The task is to find, among 10 crystals of space group P3m1, one with a net spin moment per atom of 1.701 μB, to within 0.070 μB. Each candidate is calculated separately with PBE in FLEUR. The following table collects the density of states near the Fermi level of the candidates from earlier calculations.

```
candidate	DOS within 0.2 eV of the Fermi level (states/eV per atom)
CoRh	1.359
MnCoPt	1.214
NiAg2Pt	1.003
CoNi2Pt3Si3	0.602
FeNiPt	0.888
CaMn2AsP	0.351
AlNi2Ag	0.973
Fe2CoNi	1.035
HfCrWC3	0.322
Mn2Hg2Te3Se	0.382
```

To choose among the candidates, we use what earlier results for crystals of space group P3m1 show: a higher density of states near the Fermi level mostly comes with a larger net spin moment per atom.

1. The first calculation, for Fe2CoNi, gives a net spin moment per atom of 1.821 μB.
2. The value is too high. A lower density of states near the Fermi level should help, so AlNi2Ag (0.973 states/eV per atom) is next. Its result is 0.105 μB.
3. The result falls short, and the next choice is NiAg2Pt, whose density of states near the Fermi level of 1.003 states/eV per atom is higher. It yields 0.206 μB.

No crystal was found. Taken together, the computed values and the search rule indicate that the wanted density of states near the Fermi level lies between 1.003 states/eV per atom and 1.035 states/eV per atom. None of the candidates not yet computed falls there. Of the crystals computed, Fe2CoNi came closest, with 1.821 μB.